# Finding the pressure at which Ta2Pb2O7 (Fd-3m) reaches a chosen lattice parameter a

This part asks at which pressure the lattice parameter a of Ta2Pb2O7 (Fd-3m) comes to 10.583 Å, with a tolerance of 0.010 Å. To answer this, calculations were run with MACE-MPA-0 in MACE 0.3.16. Only a fixed set of settings is available for the runs, namely 0, 3, 6 and 12 GPa.

At 0 GPa, the first calculation gives 10.803 Å. Because pressure usually shortens the lattice parameters, and the value at this point is too high, it makes sense to move to 3 GPa. This run gave 10.742 Å. Drawing a straight line through the last two results puts the target at about 10.8 GPa. The closest available setting is 12 GPa, and there the value is 10.584 Å. This result is close enough to the target of 10.583 Å, and the search stops after three runs.